The task is to find, among 15 crystals of space group F-43m that contain nitrogen, a crystal with an effective electron mass of 0.27 mₑ within 0.01 mₑ. We calculate one candidate after another with PBEsol, using VASP.

Each candidate's minimum direct gap is known from earlier calculations. The values are as follows.

```
candidate  minimum direct gap (eV)
SiGe5N8                       1.91
Zr5SiN8                       0.86
Si5GeN8                       3.47
Hf5SiN8                       1.10
Si5CN8                        1.98
TiSn5N8                       1.08
Hf5GeN8                       0.76
ZrSi5N8                       3.42
Si5PbN8                       2.38
HfSn5N8                       0.79
Si4GePbN8                     1.95
ZrSi4GeN8                     3.14
GeSn5N8                       0.37
ZrSn5N8                       0.75
HfSi5N8                       3.38
```

Earlier results show a trend for crystals of space group F-43m that contain nitrogen. When their minimum direct gap is larger, their effective electron mass is mostly larger as well, so I let this guide the choice.

The search opens with TiSn5N8, which gives 0.16 mₑ. To raise the result, we look for a crystal with a larger minimum direct gap. SiGe5N8, at 1.91 eV, gives 0.37 mₑ. To bring the result down, we look for a crystal with a smaller minimum direct gap. Hf5SiN8, at 1.10 eV, gives 0.27 mₑ. The result falls within the tolerance, so this is the crystal the search is after.